Out of 10 crystals that contain vanadium, we want the one with a degree of spin polarisation near the Fermi level of 47 % within 3 %. The degree of spin polarisation near the Fermi level comes from r2SCAN calculations in GPAW 26.7.0, done candidate by candidate. The atomic positions and cell shapes used here were obtained earlier with PBEsol. For every candidate we already know the mean atomic mass. It is listed below.

```
candidate     structure  mean atomic mass (u)
KNa2VF6           Fm-3m                  25.0
VMnSbAs            P3m1                  75.6
VPd3         Cu3Au type                  92.6
KVTl2F6           Fm-3m                  61.3
VNiSi      half-Heusler                  45.9
LiVTe2             R-3m                  78.3
HfV             WC type                 114.7
Sr2TiVTe6         P-3m1                 104.0
VMnBiAs            P3m1                  97.4
VPbH8              Amm2                  26.6
```

For crystals that contain vanadium, earlier results show a degree of spin polarisation near the Fermi level that is mostly lower where the mean atomic mass is higher. We let this guide which candidate to try. For VPd3, the first candidate, the degree of spin polarisation near the Fermi level is 68 %. The result is above the target. We move to a higher mean atomic mass and pick HfV (114.7 u), which gives 46 %. Target reached: HfV comes out at 46 %, close enough to 47 %.